# Finding the thickness of a film with (101) faces at which WSi2 (I4/mmm) reaches a target mean nearest-neighbour distance

The question here is at which thickness of a film with (101) faces the mean nearest-neighbour distance of WSi2 (I4/mmm) reaches 2.53 Å, within 0.01 Å, and we answer it with PBEsol calculations in VASP 6.6.1. Keep in mind, though, that runs are possible at 5.9, 8.9, 11.9 and 14.8 Å and nowhere in between.

The first run is at 8.9 Å, and it comes out at 2.55 Å. That is too high, and from a single run we can't tell which way to move, so the second run goes at 14.8 Å. It gives 2.57 Å. Wrong direction, so we turn around and try 5.9 Å, which gives 2.53 Å. This lands close enough to 2.53 Å, so we are done after three runs.